Among 9 crystals that contain carbon, we seek a Debye temperature of 311.33 K, allowing a deviation of 9.00 K. Calculations with PET-OMat-S in UPET 0.3.1 proceed one candidate at a time.

The table below lists the volume per atom for every candidate, taken from earlier calculations.

| candidate | structure | volume per atom (Å³) |
|---|---|---|
| VW2CN2 | Amm2 | 9.9 |
| Zr2HfCN2 | P3m1 | 12.3 |
| Ge4SnC | Cm | 21.6 |
| Sc3SnC | Pm-3m | 18.7 |
| Zr2NbCN2 | P3m1 | 12.0 |
| Ni5PdC2 | C2 | 10.4 |
| Hf3CN2 | Immm | 12.0 |
| Ti2VCN2 | Immm | 9.5 |
| Zr3Hf3C2N4 | Pm | 12.2 |

The choice of the next candidate follows a trend seen in earlier results for crystals that contain carbon: a larger volume per atom mostly comes with a lower Debye temperature.

We begin with Zr2HfCN2, which gives 574.15 K. Since the result exceeds the target, the next candidate has a larger volume per atom. We take Sc3SnC (18.7 Å³) and find 507.74 K. We are above the target and move to Ge4SnC, whose volume per atom of 21.6 Å³ is larger. This gives 312.54 K. With this crystal the search reaches its goal. It takes three runs in all.